Which biaxial strain in the (010) plane brings the mean nearest-neighbour distance of Ba2TiSnO6 (Pmm2) to 2.1588 Å, within 0.0004 Å? PBE calculations in VASP 6.6.1 are made at several settings to find out. The available settings are limited to -0.5, 0, +0.5 and +1 %.

Starting at 0 % gives a value of 2.1558 Å. So far the value was too low. The next setting, +1 %, lies on the side indicated by the fact that stretching a crystal usually moves its atoms apart. Its result was 2.1615 Å.

A straight line through the last two runs reaches the target at about +0.53 %. The nearest available setting, +0.5 %, gives 2.1585 Å. The value is close enough to the target, so no further run is needed. The search took three runs.